There are 9 crystals that contain germanium to choose from. The aim is an effective electron mass of 0.48 mₑ, within 0.02 mₑ. Candidates are calculated one after the other with PBEsol in Quantum ESPRESSO. The structures used here were not relaxed with the same method. Their relaxation had been done with PBE. The following table lists the band gap of the candidates. Each value is taken from earlier calculations.

| candidate | band gap (eV) |
|---|---|
| CsRbGeF6 (F-43m) | 5.9 |
| MgGeN2 (Pna2_1) | 2.6 |
| ZrHfGe2O8 (I-4m2) | 3.9 |
| SiGe (wurtzite) | 0.3 |
| Si9Ge5 (R3m) | 0.4 |
| ZrHfSiGeO8 (I-4m2) | 4.5 |
| Si3Ge3N8 (P-6) | 3.0 |
| GeSnO4 (Cmmm) | 0.6 |
| Zn2GeSnO6 (R3) | 1.1 |

Among crystals that contain germanium, a larger band gap mostly goes with a larger effective electron mass. Earlier results show this. We use it to choose the next candidate.

1. The first crystal tried is MgGeN2. The result is 0.24 mₑ.
2. Since the result is too low, the next candidate has a larger band gap. It is ZrHfSiGeO8, whose band gap is 4.5 eV. The calculation gives 0.70 mₑ.
3. A linear estimate suggests a band gap of about 3.6 eV. No remaining candidate is closer to this than ZrHfGe2O8, at 3.9 eV. The calculation gives 0.47 mₑ.

This value is close enough to 0.48 mₑ. The search is complete after three runs.